Finding the pressure that gives Rb2S (antifluorite) a desired mean nearest-neighbour distance

We want to find the pressure at which Rb2S (antifluorite) has a mean nearest-neighbour distance of 3.13 Å, to within 0.01 Å, using PET-MAD-S 1.6 calculations in UPET. Calculations are available only at the following settings: 0, 1.5, 3 and 6 GPa.

A first calculation at 0 GPa yields 3.36 Å. With the result too high, we can rely on a simple physical fact: pressure usually brings the atoms closer together. The setting that this suggests next is 3 GPa, and it gives 3.22 Å.

The last two runs, joined by a straight line, suggest about 4.9 GPa. We therefore try 6 GPa, the nearest available setting, which gives 3.13 Å. The result lies within the tolerance of the target value, so no further runs are needed.

For reference, all of the runs discussed so far are collected in the following table in the order in which they were made.

| pressure (GPa) | mean nearest-neighbour distance (Å) |
|---|---|
| 0 | 3.36 |
| 3 | 3.22 |
| 6 | 3.13 |